## Finding a crystal with a wanted density among crystals of three elements

The question here is which of 13 crystals of three elements has a density of 6.172 g/cm³, within 0.300 g/cm³. The density is calculated one candidate at a time with PBEsol in VASP 6.6.1.

Before the search starts, the mean atomic mass of each candidate is known. The values are given below.

```
candidate  structure  mean atomic mass (u)
Lu2ZnS4       spinel                 77.65
TiCo2W        P4/mmm                 87.39
La6MgAl       P4/mmm                110.59
Ca4P2O        I4/mmm                 34.04
TiWO4          P-4m2                 49.28
Li2TiO3         C2/c                 18.29
RbCuO         I4/mmm                 55.00
CuAgBr2         R-3m                 82.81
CaSi2Ge2       P-3m1                 48.30
MgCo3O4         P3m1                 33.14
AlW2C       P6_3/mmc                101.67
SrW6O18       P6/mmm                 59.15
ZnPtF6          R-3m                 46.81
```

For crystals of three elements, previous calculations suggest that a higher mean atomic mass usually goes together with a higher density. The search made use of this trend.

The search starts with ZnPtF6, which gives 4.412 g/cm³. The value is too low. The next choice is therefore RbCuO, which has a higher mean atomic mass of 55.00 u, and its result is 4.263 g/cm³. The result for RbCuO does not follow the rule of thumb and lies further from the target. This means that other things besides the mean atomic mass play a part, and the search goes on. Since the result is below the target, a crystal with a higher mean atomic mass is chosen next. This is Lu2ZnS4, whose mean atomic mass is 77.65 u, and it gives 5.923 g/cm³. This is within the tolerance of the target, so this crystal is the one that was looked for.